**ZrHf2TiO8 (Cm): finding the biaxial strain in the (010) plane that gives the wanted effective hole mass**

For ZrHf2TiO8 (Cm), which biaxial strain in the (010) plane gives an effective hole mass of 2.750 mₑ? A result within 0.020 mₑ counts. We find out with r2SCAN in VASP 6.6.1. Only a fixed set of settings can be run: -3, -2, -1 and 0 %.

Our first setting is 0 %. It gives 2.911 mₑ.

The first run sat at one end of the settings, and the value was too high. There is nowhere to go but the other way. So the next run uses −2 %, which gives 2.623 mₑ.

The linear estimate from the last two runs is about −1.1 %. The nearest setting is −1 %. There we get 2.746 mₑ.

That falls within the tolerance. We are done after three runs.